Screening of crystals of space group R-3m by maximum zone-centre phonon frequency without LO shift

To find which of 10 crystals of space group R-3m has a maximum zone-centre phonon frequency without LO shift of 145.5 cm⁻¹ within 7.0 cm⁻¹, calculations with r2SCAN+D3(BJ) in VASP were carried out candidate by candidate. The volume per atom of each candidate, as known from earlier calculations, is listed in the following table.

```
candidate   volume per atom (Å³)
In2Te3                      30.9
MgTe                        32.8
La2SeCl2F2                  22.5
CdCl2                       24.7
As2Te2Se                    26.4
ZrS2                        23.2
Cs2O                        32.9
ZrTe2                       31.2
Bi2Te3                      34.9
Sb4Se3                      28.3
```

Earlier results for crystals of space group R-3m show that those with a larger volume per atom mostly have a lower maximum zone-centre phonon frequency without LO shift. This relation was used to guide the choice of candidates.

First, Cs2O was calculated, yielding a maximum zone-centre phonon frequency without LO shift of 279.8 cm⁻¹. The target having been exceeded, Bi2Te3 was chosen for its larger volume per atom of 34.9 Å³. Its calculation gave 146.3 cm⁻¹. The search was accordingly concluded, this crystal being the one that was looked for.